The question here is which of 11 crystals that contain sulfur has a band gap of 2.91 eV, within 0.10 eV. I calculated the band gap for one candidate at a time with LDA in Quantum ESPRESSO. The geometry of each crystal comes from a prior relaxation with HSE06+D3.

For all candidates the mean atomic mass is known beforehand, as shown here.

```json
[
  {"candidate": "ZrSeS (P2/m)", "mean atomic mass (u)": 67.4},
  {"candidate": "Ga2SeS (Cm)", "mean atomic mass (u)": 62.6},
  {"candidate": "CS2 (Pbcn)", "mean atomic mass (u)": 25.4},
  {"candidate": "Mo2SeS3 (Pm)", "mean atomic mass (u)": 61.2},
  {"candidate": "ZrS3 (P2_1/m)", "mean atomic mass (u)": 46.9},
  {"candidate": "MoS2 (R3m)", "mean atomic mass (u)": 53.4},
  {"candidate": "La2Te2S (R-3m)", "mean atomic mass (u)": 113.0},
  {"candidate": "SO2 (Aea2)", "mean atomic mass (u)": 21.4},
  {"candidate": "ZrS2 (CdI2 type)", "mean atomic mass (u)": 51.8},
  {"candidate": "Zr2Se3S (P-3m1)", "mean atomic mass (u)": 75.2},
  {"candidate": "SnS2 (P6_3mc)", "mean atomic mass (u)": 60.9}
]
```

For crystals that contain sulfur, earlier results indicate that the band gap is mostly smaller where the mean atomic mass is higher. I chose the candidates accordingly.

A first calculation for La2Te2S gave 1.02 eV.

The value was too low. SnS2 has a lower mean atomic mass (60.9 u) and gave 1.22 eV.

To bring the value up, I chose SO2, whose mean atomic mass is lower at 21.4 u. Its result was 2.85 eV.

This crystal is the one that was sought, and the search ended after three runs.